Which of 13 crystals of three elements has a density of 8.581 g/cm³, within 0.200 g/cm³? We calculate the density with MACE-MPA-0 in MACE, one candidate at a time.

The table below lists the mean atomic mass of each candidate, which is already known:

| candidate | mean atomic mass (u) |
|---|---|
| CeSeO (half-Heusler) | 78.36 |
| Sr4Fe4O11 (Cmmm) | 39.47 |
| ZrSi5N8 (R-3m) | 24.55 |
| VAlCo2 (P4/mmm) | 48.95 |
| Cr2TeSe (P-6m2) | 77.64 |
| K4HgP2 (R-3m) | 59.85 |
| Si9Ge2Sn (P31m) | 43.06 |
| TiPdSn (half-Heusler) | 91.00 |
| Hf3V2Al3 (P6_3/mcm) | 89.79 |
| Au2GeP2 (Cmcm) | 105.70 |
| CoNiRu (Pmm2) | 72.90 |
| MnReSb8 (P1) | 121.52 |
| Al3InPd2 (Fmm2) | 68.10 |

Among crystals of three elements, a higher mean atomic mass mostly goes with a higher density, as earlier results show. The search uses this to choose its candidates.

A first calculation for Sr4Fe4O11 yields 5.121 g/cm³. The result lies below the target. We therefore turn to Hf3V2Al3, whose mean atomic mass of 89.79 u is higher, and obtain 8.561 g/cm³. So the search ends here, with the crystal it looks for.